Here the biaxial strain in the (001) plane is varied until the minimum direct gap of Sc4InN5 (I4/m) comes to 2.475 eV, allowing 0.007 eV either way. Each run is an HSE06 calculation in VASP 6.6.1. Before these calculations, the structures had been relaxed with a different method, r2SCAN. Runs can be set up at -1, 0, +1 and +2 %, but not at any setting other than these.

I started at 0 %, which gives 2.527 eV.

Too high so far. To see which way the value moves, a second run at +2 % is needed, and it gives 2.622 eV.

The linear estimate from the last two runs is about -1.1 %. The nearest setting I can use is -1 %, and it gives 2.478 eV.

That falls within the tolerance around the target, which ends the search.

Below is a summary of the runs discussed so far, listed in the order they were done.

```
strain (%)  minimum direct gap (eV)
0                             2.527
2                             2.622
-1                            2.478
```